Aim: to find the biaxial strain in the (001) plane at which the density of TaNbMo2 (Heusler) reaches 11.993 g/cm³, within 0.020 g/cm³. Method: PBEsol calculations in VASP 6.6.1. The available settings are limited to -3, -2, -1 and 0 %, and each run uses one of these.

First setting: 0 %. Result: 11.855 g/cm³.

The current result is too low. It is known that stretching a crystal usually lowers its density, so the search moves to −2 %, where the value is 12.136 g/cm³.

Estimate (straight line through the last two runs): about −1.0 %. Next run at −1 %, nearest available. Result: 12.000 g/cm³.

The value is within the tolerance, which ends the search after three runs.

The runs described above are listed below in the order in which they were carried out.

| strain (%) | density (g/cm³) |
|---|---|
| 0 | 11.855 |
| −2 | 12.136 |
| −1 | 12.000 |